Goal of this workflow: a density of 4.1 g/cm³ (within 0.1 g/cm³) for ZnSe (zinc blende), reached by adjusting the share of Zn replaced by Mg. Each run is a PBE calculation in VASP. Only the following settings are available for runs: 0, 25, 50, 75 and 100 %.

We start at 0 % and get 5.1 g/cm³. With the first run at the end of the range already too high, every remaining candidate lies on one side. The workflow picks 25 % and obtains 4.6 g/cm³. Drawing a straight line through the last two points puts the target near 50 %. We run at 50 %, the closest setting we can use, and get 4.1 g/cm³. This meets the target within the tolerance. The search took three runs in total.